**Screening films with (0001) faces for a target surface energy**

Calculations with PBE in VASP are used to identify which of 13 films with (0001) faces has a surface energy of 1.84 J/m², within 0.06 J/m². The candidates are treated one at a time.

The mean nearest-neighbour distance of each candidate is known from earlier calculations and is listed below.

```
candidate       crystal structure    film  mean nearest-neighbour distance (Å)
AlCo2Si2(0001)              P-3m1   4.6 Å                               2.3444
Fe3Re(0001)              P6_3/mmc   4.0 Å                               2.3930
GaCu3(0001)              P6_3/mmc   4.3 Å                               2.6169
Sn3N4(0001)                P6_3/m   3.5 Å                               2.0373
Lu(0001)                      hcp  10.9 Å                               3.3695
MgCd3(0001)              P6_3/mmc   7.6 Å                               3.1460
ScZn3(0001)              P6_3/mmc   6.6 Å                               2.7648
Hf(0001)                      hcp  22.7 Å                               3.0628
V2O3(0001)                   R-3c   9.6 Å                               1.9005
Ge3N4(0001)                P6_3/m   6.2 Å                               1.7962
Rb3Bi(0001)              P6_3/mmc  11.6 Å                               3.8395
Pt2Rh(0001)             CdI2 type  13.6 Å                               2.7402
Ni(0001)                      hcp  14.3 Å                               2.4748
```

Among films with (0001) faces, a larger mean nearest-neighbour distance has mostly gone with a lower surface energy in earlier results, and the search makes use of this.

For Pt2Rh(0001), the first candidate, the calculated surface energy is 1.35 J/m². Since the value is too low, a candidate with a smaller mean nearest-neighbour distance follows, namely AlCo2Si2(0001) with 2.3444 Å. The calculation gives 1.52 J/m². The result lies below the target. Moving to a smaller mean nearest-neighbour distance, the next candidate is V2O3(0001), at 1.9005 Å, and it gives 1.43 J/m². For V2O3(0001), the result deviates further from the target, which the rule of thumb does not predict. Factors other than the mean nearest-neighbour distance evidently contribute, and the search continues. With the value too low, Ge3N4(0001) is chosen next for its smaller mean nearest-neighbour distance of 1.7962 Å. Its result is 1.84 J/m². Having reached the target after four runs, the search ends with this crystal.